**The share of Se replaced by Te needed for a set lattice parameter c of Zr2SeN2 (P6_3/mmc)**

Goal: the share of Se replaced by Te at which Zr2SeN2 (P6_3/mmc) has a lattice parameter c of 13.1943 Å, within 0.0400 Å. Calculations with PBEsol in Quantum ESPRESSO 7.5. Runs are possible only at 0, 25, 50, 75 and 100 %.

First run at 0 %: 13.1187 Å.

Value too low at the extreme setting of the first run. That leaves settings on one side only. Next: 25 %, giving 13.3343 Å.

Between 0 % and 25 % the result crosses the target of 13.1943 Å, but both miss the tolerance, and there is no setting between them. Best result: 13.1187 Å, for 0 %. A straight line between the two reaches the target near 9 %.